Among 13 crystals that contain selenium, we look for one whose volume per atom is 32.529 Å³, to within 0.300 Å³. Each candidate is calculated separately with PET-MAD-S 1.6+D3(BJ), using UPET.

Below, the candidates are listed with their mean atomic mass, which we know beforehand.

\begin{tabular}{lr}
\hline
candidate & mean atomic mass (u) \\
\hline
WSeS (P-3m1) & 98.3 \\
GeSn2Se3S3 (P31m) & 71.5 \\
BiSb3Te5Se (Cm) & 129.1 \\
ZrSeS (P2/m) & 67.4 \\
InSe (Pnnm) & 96.9 \\
ZrHfSe4 (P-3m1) & 97.6 \\
Cd5Se4S (I-4m2) & 91.0 \\
ZrSn3Se2S6 (C2/m) & 66.5 \\
Hf4SeS7 (P3m1) & 84.8 \\
ZnCdTeSe (Pm) & 96.1 \\
ScBiTe2Se (R3m) & 117.6 \\
BiAsTeSe2 (R3m) & 113.9 \\
GeSn3Se8 (C2/m) & 88.4 \\
\hline
\end{tabular}

Earlier results for crystals that contain selenium show that those with a higher mean atomic mass mostly have a larger volume per atom. We use this to guide the choice of candidates.

We start the search with ZrHfSe4 and obtain 25.244 Å³. The result is below the target. We therefore choose a candidate with a higher mean atomic mass, namely ScBiTe2Se at 117.6 u, and obtain 29.570 Å³. That lies below the target, so we look for a higher mean atomic mass. The choice is BiSb3Te5Se, whose mean atomic mass is 129.1 u, and the result is 32.488 Å³. This crystal is the one we were looking for, so the search ends here.